Among 9 crystals of three elements, a crystal with a volume per atom of 27.3 Å³, within 0.7 Å³, was sought. Candidates were calculated one after another with SevenNet-0 in SevenNet. Each candidate was listed with its mean atomic mass, which was known beforehand.

| candidate | structure | mean atomic mass (u) |
|---|---|---|
| Si3Ge3Sn4 | R3m | 77.7 |
| ScBN2 | Amm2 | 20.9 |
| CaCdF4 | R-3m | 38.1 |
| MnFeB2 | Amm2 | 33.1 |
| Pb4SeS3 | Imma | 125.5 |
| Pb2TeO5 | C2/c | 77.7 |
| SiSn2C | R3m | 69.4 |
| GaAlAs2 | P-4m2 | 61.6 |
| Ti5SnN6 | C2/m | 36.8 |

Earlier results for crystals of three elements had shown that those with a higher mean atomic mass mostly had a larger volume per atom. This guided the choice of candidates.

Calculation began with CaCdF4, whose volume per atom came out at 13.9 Å³. The result fell short of the target, and Si3Ge3Sn4, whose mean atomic mass was 77.7 u, was chosen for its higher mean atomic mass. It gave 27.2 Å³. This crystal met the tolerance, and the search stopped after two runs.